**Matching a required work function within films with (100) faces**

This memo records a search among 12 films with (100) faces for a work function of 4.449 eV within 0.100 eV, calculating one candidate at a time with PBEsol in CP2K 2026.2. Known mean nearest-neighbour distances of the candidates, from earlier calculations, are as follows.

```
candidate	crystal structure	film	mean nearest-neighbour distance (Å)
TiAl3(100)	I4/mmm	7.6 Å	2.7095
Al3In(100)	I4/mmm	4.2 Å	2.9168
IrGeP(100)	Pmn2_1	10.1 Å	2.3462
RuO2(100)	P4_2/mnm	6.7 Å	1.9191
Cu3Ge(100)	Pmmn	6.2 Å	2.5690
Co2NiSi6(100)	Immm	7.5 Å	2.3067
CuPd3(100)	I4/mmm	7.6 Å	2.6514
CoPdO2(100)	R-3m	9.6 Å	1.8956
LaTiSi2(100)	Pmn2_1	7.5 Å	2.5939
La2InNi2(100)	P4/mbm	7.5 Å	2.6058
CaPd2SiAs(100)	–	9 Å, Si at the surface	2.5608
LiAlBr4(100)	Cmmm	4.2 Å	2.5590
```

Within films with (100) faces, earlier results link a larger mean nearest-neighbour distance to a smaller work function in most cases. The selection relies on this.

Co2NiSi6(100) is calculated first. Its work function is 5.116 eV. The result is above the target, so the next candidate has a larger mean nearest-neighbour distance: LiAlBr4(100), at 2.5590 Å. It gives 6.146 eV. Against the rule of thumb, LiAlBr4(100) moved the result away from the target. The mean nearest-neighbour distance does not determine the outcome alone. The search goes on. To bring the value down, a crystal with a larger mean nearest-neighbour distance is taken: Al3In(100), at 2.9168 Å. Its result is 4.390 eV. This crystal meets the target of 4.449 eV within tolerance. The search ends after three runs.